The question is this. At which biaxial strain in the (110) plane does the volume per atom of ReWO6 (P4/mmm) reach 13.13 Å³, within 0.05 Å³? We answer it with calculations using PET-MAD-S 1.6 in UPET. The available settings are limited to -3, -1.5, 0, +1.5 and +3 %. Other settings cannot be computed.

We start at -3 %. The result is 12.92 Å³.

Here the result is too low. Since stretching a crystal usually gives it more volume, we can tell where to look rather than guess. The next run uses 0 %, and it yields 13.41 Å³.

A linear estimate from the last two runs puts the target at about -1.7 %. The closest setting we can use is -1.5 %, and it gives 13.16 Å³.

That value is near enough to the target, so we stop after three runs.